The strain along a shortest lattice vector under uniaxial stress that gives ReMoTe2S2 (single layer) a chosen film height

Runs with PBEsol in VASP determine the strain along a shortest lattice vector under uniaxial stress at which ReMoTe2S2 (single layer) has a film height of 3.654 Å, within 0.005 Å. Only the settings -2.4, -1.2, 0, +1.2 and +2.4 % are available for this search.

The first run, at 0 %, gives 3.609 Å. The value is too low, and a single run gives no direction, so the next run uses -2.4 %. It yields 3.656 Å. The value falls within the tolerance of the target, which ends the search. The runs, interpolated, reach exactly 3.654 Å at about -2.30 %.